At which biaxial strain in the (0001) plane does the mean nearest-neighbour distance of YB2 (P6/mmm) come to 2.189 Å, within 0.003 Å? I answered this with calculations using r2SCAN in VASP 6.6.1. Only -2, -1, 0, +1 and +2 % can be used as settings.

I started at 0 %, which gives 2.175 Å.

At this point the result was too low. It is known that stretching a crystal usually moves its atoms apart, so the next run used +2 % and gave 2.206 Å.

A straight line through the last two runs reaches the target at about +0.9 %. The nearest available setting is +1 %, which gives 2.190 Å.

That is close enough to the target of 2.189 Å, and no further runs were needed.